### Dependence of the mean nearest-neighbour distance of BiTe (R-3m) on the biaxial strain in the (0001) plane

This section describes how I searched for the biaxial strain in the (0001) plane at which the mean nearest-neighbour distance of BiTe (R-3m) equals 3.2267 Å within 0.0010 Å, with calculations at the vdW-DF-cx level in SIESTA 5.4.2. Only -1, -0.5, 0, +0.5 and +1 % can be used as settings.

Starting at 0 %, I obtain 3.2359 Å.

I found the value to be too high. As stretching a crystal usually moves its atoms apart, the next setting to try was −1 %, and it gave 3.2273 Å.

The value is within the tolerance, so the search was complete after two runs.